### Searching crystals of space group Cm for a wanted transverse speed of sound

The task was to find a crystal with a transverse speed of sound of 5.9 km/s, within 0.1 km/s, among 10 crystals of space group Cm. Calculations used PET-OMAD-S in UPET, one crystal after another.

The mean atomic mass did not need calculating. It was known for all candidates, as follows.

```
candidate     mean atomic mass (u)
In4BP5                       62.50
B4AsP3                       26.39
Li2Ga2Se3S                   52.79
ZnCd4Se3S2                   81.61
Be3Cd5Te8                   100.62
In5Bi2AsP2                  112.89
TiSn3TeSe3S4                 74.73
Ba2Mg4Sb3As                  81.21
Y2ScInN4                     49.20
ScAlInN3                     38.13
```

Among crystals of space group Cm, a higher mean atomic mass had mostly gone with a lower transverse speed of sound in earlier results. We used this to choose.

The first candidate was Li2Ga2Se3S. Its transverse speed of sound came out as 2.0 km/s. This was too low. We picked B4AsP3, with a lower mean atomic mass of 26.39 u. The result was 5.9 km/s. This was the crystal we were looking for. The search stopped.